### Which share of Pt replaced by Au gives Pt (fcc) the wanted mean nearest-neighbour distance

I want to know at which share of Pt replaced by Au the mean nearest-neighbour distance of Pt (fcc) reaches 2.771 Å, within 0.005 Å. I answer this with LDA calculations in VASP. The available runs cover 0, 12.5, 50, 75 and 100 % and nothing in between.

My first calculation is at 100 %. It gives 2.867 Å. My first run used a setting at one end of the available range, and the value came out too high. That left only the settings on one side. I ran 50 % next, and it gave 2.797 Å. The last step went the right way but not far enough, so I go further, to 12.5 %. It gives 2.771 Å. This lies close enough to the target of 2.771 Å, and I stopped after three runs.